## Biaxial strain in the (001) plane as a control on the volume per atom of Ba2LaCu3O7 (Pmmm)

At which biaxial strain in the (001) plane does the volume per atom of Ba2LaCu3O7 (Pmmm) come to 13.473 Å³, within 0.030 Å³? We answer this with r2SCAN calculations in VASP 6.6.1. Runs are available at -2, -1, 0, +1 and +2 % and at no other setting.

At 0 %, the first calculation yields 13.781 Å³. With the value too high, the study turns to the side that the physics favours, because stretching a crystal usually gives it more volume. It runs −1 % and obtains 13.619 Å³.

A straight line through the two latest points meets the target near −1.9 %. At −2 %, the closest available setting, we obtain 13.459 Å³. This falls inside the tolerance, and no further run is needed.